Adjusting biaxial strain in the (001) plane to reach a target mean nearest-neighbour distance in Ba2SrTi3O9 (P4mm)

This search looks for the biaxial strain in the (001) plane that brings the mean nearest-neighbour distance of Ba2SrTi3O9 (P4mm) to 2.061 Å within 0.002 Å. All runs use PET-OMat-S in UPET. We can run the calculations at -2.4, -1.6, -0.8 and 0 %, and at no other settings.

At 0 %, the first result is 2.085 Å.

The value so far is too high. Because stretching a crystal usually moves its atoms apart, the next run uses -1.6 %, which gives 2.062 Å.

This lies within the tolerance, so the search ends here.